Target degree of spin polarisation near the Fermi level among crystals that contain calcium

The aim is to find a crystal among 11 crystals that contain calcium whose degree of spin polarisation near the Fermi level is 65.2 %, accurate to 3.0 %. Candidates are run one at a time with PBEsol in SIESTA.

The table below lists the volume per atom for each candidate, taken from earlier calculations.

| candidate | volume per atom (Å³) |
|---|---|
| CaRuSO2 (P4/mmm) | 14.6 |
| Ca2CoCl2O2 (I4/mmm) | 15.5 |
| SrCaCr2O5 (Pmmm) | 11.8 |
| CaCoO2 (P4/mmm) | 11.2 |
| SrCaMn2O5 (Pmmm) | 11.9 |
| CaMn2CdBi4 (Pmm2) | 25.5 |
| SrCaMn2Bi4 (P4mm) | 27.3 |
| Ca2FeCl2O2 (I4/mmm) | 15.7 |
| SrCaCo2O5 (Pmmm) | 11.6 |
| Ca2NbFeO6 (P4/mmm) | 11.7 |
| Ca3VAs2C (P-6m2) | 21.7 |

The choice is guided by earlier results for crystals that contain calcium, in which candidates with a larger volume per atom mostly have a lower degree of spin polarisation near the Fermi level.

For SrCaCr2O5, the first candidate, the calculated degree of spin polarisation near the Fermi level is 89.6 %. Too high, then, so we look for a larger volume per atom and pick Ca2FeCl2O2 (15.7 Å³). The result is 65.3 %. That makes this the crystal we were after, and the search is complete.